Locating a crystal with a given longitudinal speed of sound among crystals of space group R-3m

Which of 12 crystals of space group R-3m has a longitudinal speed of sound of 5.163 km/s, within 0.090 km/s? This is found by calculations with PBE in CP2K, one candidate at a time.

For each candidate, mean nearest-neighbour distance has already been calculated. The results are given in the table.

| candidate | mean nearest-neighbour distance (Å) |
|---|---|
| Ge2SeS | 2.76 |
| NaInF4 | 2.22 |
| TiTaGe2 | 2.60 |
| SiC | 1.76 |
| KYS2 | 2.88 |
| Sn3PbS4 | 2.95 |
| NaScF4 | 2.15 |
| Sn2SeS | 2.97 |
| Pb2TeSe | 3.16 |
| CaPbF4 | 2.44 |
| LiYS2 | 2.74 |
| Al2AsP | 2.57 |

The choice is guided by earlier results for crystals of space group R-3m. In these, a larger mean nearest-neighbour distance mostly went with a lower longitudinal speed of sound. The first choice is Sn3PbS4, with a result of 4.152 km/s. The result is too low. A smaller mean nearest-neighbour distance is therefore sought. LiYS2 is chosen (2.74 Å), and it gives 5.214 km/s. This crystal is accordingly the one looked for, and no further crystals are examined.